Target: a lattice parameter c of 3.856 Å for W2MoS6O3 (Cmmm), within 0.001 Å. The pressure is varied. Runs use MACE-MPA-0 in MACE. Runs are available only at 0, 1, 2 and 3 GPa.

Run 1 at 2 GPa gives 3.851 Å. The value is too low, and pressure usually shortens the lattice parameters. So 0 GPa comes next. It gives 3.861 Å. The last two runs, joined by a straight line, point to about 1.0 GPa. The closest available setting is 1 GPa, which gives 3.856 Å. That is close enough to 3.856 Å. Search done after three runs.